Which of 11 crystals of space group P-4m2 that contain nitrogen has a volume per atom of 17.69 Å³, within 0.40 Å³? Candidates are calculated one by one with PBEsol in VASP.

Known mean atomic mass for each candidate:

```
candidate,mean atomic mass (u)
RbCrCuN2,46
KYCdN2,54
LiAgGeN2,43
In4Sb3N,105
GaAs3N4,44
AlInSb2N4,55
ScInN2,47
Al2PN,25
Cu2NF,40
KNaZrN2,36
ZrTlCuN2,77
```

For crystals of space group P-4m2 that contain nitrogen, a higher mean atomic mass has mostly gone with a larger volume per atom in earlier results. That trend steers the selection.

In4Sb3N is run first and gives 28.67 Å³. This is too high, so a crystal with a lower mean atomic mass comes next: AlInSb2N4, whose mean atomic mass is 55 u. It gives 15.37 Å³. Result too low. Next candidate ZrTlCuN2, mean atomic mass 77 u, higher than before. Result 17.63 Å³. That matches the target of 17.69 Å³, so this crystal is the answer. Search closed after three runs.